## Finding the share of Sr replaced by Ca that gives Sr (fcc) the wanted lattice parameter c

Goal: find the share of Sr replaced by Ca that brings the lattice parameter c of Sr (fcc) to 9.8763 Å, give or take 0.0400 Å. Method: PBE, code: the unnamed code. The setup allows runs at 0, 33.3, 66.7, 83.3 and 100 % and at nothing in between.

A first calculation at 83.3 % yields 9.7086 Å.

That is too low, and a single run does not tell us which way to go, so we make a second run at 66.7 %. It gives 9.8566 Å. The result lies within the tolerance, and we stop the search at this point.